## A search through films that contain tin for a given surface energy

This search covers 11 films that contain tin. The goal is a surface energy of 0.32 J/m², within 0.02 J/m². Candidates are calculated one at a time with SevenNet-0 in SevenNet. We start from known values. The table shows the mean nearest-neighbour distance of each candidate, taken from earlier calculations.

| candidate | crystal structure | film | mean nearest-neighbour distance (Å) |
|---|---|---|---|
| Ni2AuSn(110) | Heusler | 6.5 Å | 2.6070 |
| AlAu2Sn(11-20) | P-6m2 | 4.1 Å | 2.6145 |
| Sn2Pb3Se3S2(11-20) | R-3m | 8.6 Å | 2.7598 |
| ZnSnO3(0001) | R-3 | 4.8 Å | 1.9533 |
| SnPb3Te3Se(110) | P4/mmm | 6.4 Å | 2.9839 |
| SnP(001) | rock salt | 5.6 Å | 2.5945 |
| SnSiO4(010) | P2_12_12 | 9.8 Å | 1.7743 |
| SnPb4Se3S2(11-20) | R-3m | 4.3 Å | 2.7401 |
| GeSn2Te2Se(010) | P2_1/m | 8.7 Å | 2.8035 |
| SnS(010) | Pnma | 8.0 Å | 2.5557 |
| Sn2TeSe(11-20) | R-3m | 6.5 Å | 2.9149 |

For films that contain tin, earlier results link two properties. A larger mean nearest-neighbour distance mostly comes with a lower surface energy. We pick candidates with this in mind.

GeSn2Te2Se(010) is calculated first. Its surface energy is 0.13 J/m². We are below the target. Next is SnP(001), with a smaller mean nearest-neighbour distance of 2.5945 Å. Its result is 0.20 J/m². Too low. We move to a smaller mean nearest-neighbour distance and choose SnS(010) (2.5557 Å). The result is 0.24 J/m². This is too low. So we pick a crystal with a smaller mean nearest-neighbour distance: ZnSnO3(0001), with 1.9533 Å. It gives 0.32 J/m². The target of 0.32 J/m² is met by ZnSnO3(0001), with 0.32 J/m². In total we made four runs.